## Finding the share of C replaced by Ge that gives Si2C (Pm) the right density

The question is which share of C replaced by Ge gives Si2C (Pm) a density of 2.87 g/cm³, within a tolerance of 0.03 g/cm³. Each step is a calculation with PET-MAD-S 1.6, carried out in UPET. Because runs can only be performed at 0, 25, 50, 75 and 100 %, the question comes down to choosing among these settings.

The first run, at 25 %, gives 3.03 g/cm³. That is too high, but a single run does not reveal which way to go, so a second run follows at 75 %. It gives 3.43 g/cm³. A linear estimate from the last two runs points to roughly 5 %, so the next run uses the nearest available setting, 0 %, and yields 2.85 g/cm³. This is within the tolerance of the target value, so no further runs are needed.